At what strain along [100] under uniaxial stress does the volume per atom of Na3Bi2 (C2/c) reach 28.245 Å³, within 0.020 Å³? This is determined by calculations with LDA in CP2K. The available settings are limited to -2.4, -1.2, 0 and +1.2 %, and no runs can be made at other values.

The search begins at 0 %, with a result of 28.388 Å³. It is known that stretching a crystal usually gives it more volume. With the current value too high, this points to −1.2 % as the next setting, which gives 28.248 Å³. This agrees with the target of 28.245 Å³ within the tolerance. The search stops.